We have 15 crystals that contain scandium and want one whose maximum zone-centre phonon frequency without LO shift is 549 cm⁻¹, plus or minus 20 cm⁻¹. One candidate at a time, we calculate it with PET-OMAD-S in UPET 0.3.1. Each candidate's mean nearest-neighbour distance is already known from earlier calculations, and the table shows them.

```json
[
  {"candidate": "LaScP", "structure": "I4/mmm", "mean nearest-neighbour distance (Å)": 2.88},
  {"candidate": "Sc3GaIn3N7", "structure": "R3m", "mean nearest-neighbour distance (Å)": 2.24},
  {"candidate": "YSc3Al3N7", "structure": "R3m", "mean nearest-neighbour distance (Å)": 2.16},
  {"candidate": "ScAl2GaN4", "structure": "R-3m", "mean nearest-neighbour distance (Å)": 2.08},
  {"candidate": "ScCdPS", "structure": "R3m", "mean nearest-neighbour distance (Å)": 2.48},
  {"candidate": "ScAl2InN4", "structure": "I-4", "mean nearest-neighbour distance (Å)": 1.96},
  {"candidate": "ScPdSi", "structure": "Pnma", "mean nearest-neighbour distance (Å)": 2.56},
  {"candidate": "Y2ScGaN4", "structure": "P4mm", "mean nearest-neighbour distance (Å)": 2.15},
  {"candidate": "YSc5N6", "structure": "P2/m", "mean nearest-neighbour distance (Å)": 2.24},
  {"candidate": "Sc4Cu2AsPSe4", "structure": "C222", "mean nearest-neighbour distance (Å)": 2.48},
  {"candidate": "Lu2Sc3N5", "structure": "Immm", "mean nearest-neighbour distance (Å)": 2.25},
  {"candidate": "ScZn2", "structure": "I4/mmm", "mean nearest-neighbour distance (Å)": 2.70},
  {"candidate": "ScBN2", "structure": "P4/mmm", "mean nearest-neighbour distance (Å)": 2.09},
  {"candidate": "ScNbCS", "structure": "R3m", "mean nearest-neighbour distance (Å)": 2.31},
  {"candidate": "Y2Sc2InN5", "structure": "R3m", "mean nearest-neighbour distance (Å)": 2.32}
]
```

The choice is guided by earlier results for crystals that contain scandium, in which a larger mean nearest-neighbour distance mostly came with a lower maximum zone-centre phonon frequency without LO shift.

First we calculate Sc3GaIn3N7. The result is 636 cm⁻¹. The value is above the target, so we move to ScNbCS, with its larger mean nearest-neighbour distance of 2.31 Å. It gives 556 cm⁻¹. This result falls within the tolerance, which makes this crystal the one being looked for.